Among 15 crystals of space group F-43m, which one reaches an elastic constant C11 of 117.71 GPa, within 10.00 GPa? Candidates are calculated one by one with GFN1-xTB in tblite.

Based on earlier calculations, the candidates have the following volume per atom:

| candidate | volume per atom (Å³) |
|---|---|
| Si5PbN8 | 9.9 |
| LiZr4CuS8 | 20.3 |
| Si7SnC8 | 11.5 |
| TiSi4GeN8 | 9.3 |
| Ga4CdSnO8 | 12.2 |
| HfSi4GeN8 | 9.9 |
| Si5SnN8 | 9.4 |
| Si4GePbN8 | 10.1 |
| HfSi5N8 | 9.7 |
| ZrSi5N8 | 9.6 |
| MgZnGa4O8 | 11.3 |
| TiSi5N8 | 9.1 |
| In2AsP | 27.2 |
| Si7PbC8 | 11.9 |
| Al2AsP | 21.4 |

Among crystals of space group F-43m, a larger volume per atom mostly goes with a lower elastic constant C11, at least in earlier results. That is a useful guide here.

The first candidate is TiSi5N8, and its elastic constant C11 comes out as 378.76 GPa. Since the result is above the target, I picked Al2AsP, with a larger volume per atom of 21.4 Å³, and got 97.10 GPa. From a linear estimate, the target should be near a volume per atom of 20.5 Å³. Among the remaining crystals, LiZr4CuS8 (20.3 Å³) is closest and gives 92.95 GPa. Against expectation, LiZr4CuS8 lands further from the target, which shows that volume per atom isn't the only factor. To bring the value up, Ga4CdSnO8 is next, as its volume per atom is smaller (12.2 Å³). The result is 108.55 GPa. With that, the search is over, since this crystal meets the target within tolerance.